Search over biaxial strain in the (001) plane for VPtTe4 (P2/m). Target mean nearest-neighbour distance: 2.6975 Å ± 0.0007 Å. Method PBE+D3(BJ), program GPAW. Runs are possible only at -2, -1, 0, +1 and +2 %.

Run 1: 0 %, result 2.6903 Å. As stretching a crystal usually moves its atoms apart, a value that is too low calls for a step toward +2 %. That run gives 2.6973 Å. That meets the target of 2.6975 Å within tolerance. Search closed after two runs.